Task: find the biaxial strain in the (10-10) plane at which the band gap of Li2ICl (R-3m) reaches 5.782 eV, within 0.020 eV. We answer this with TASK calculations in GPAW. The crystal structures were relaxed beforehand with another method, LDA. Only the settings -3.6, -2.4, -1.2 and 0 % can be used for the runs.

Run 1 is at 0 %. We get 5.863 eV. The result of the first run, at an end setting, is too high. This leaves settings on one side only. So -2.4 % is the next choice. It gives 5.663 eV. A linear estimate from the last two runs gives about -1.0 %. The nearest setting available is -1.2 %. There we get 5.775 eV. That meets the target of 5.782 eV. No more runs are needed.